We want the elastic constant C33 of MgZnO2 (R3m) to be 201 GPa, give or take 2 GPa. The setting we change is the biaxial strain in the (0001) plane. Each run is a PBEsol calculation in Quantum ESPRESSO 7.5. Keep the available settings in mind. They are -0.75, 0, +0.75 and +1.5 %, and nothing in between.

Our first setting is 0 %. It gives 222 GPa. The result is too high. To see which way to go, we need a second run. At +0.75 % we get 211 GPa. A straight line through the last two runs reaches the target at about +1.43 %. The nearest available setting is +1.5 %. It gives 201 GPa. The search ends here, after three runs, since this result meets the target within the tolerance.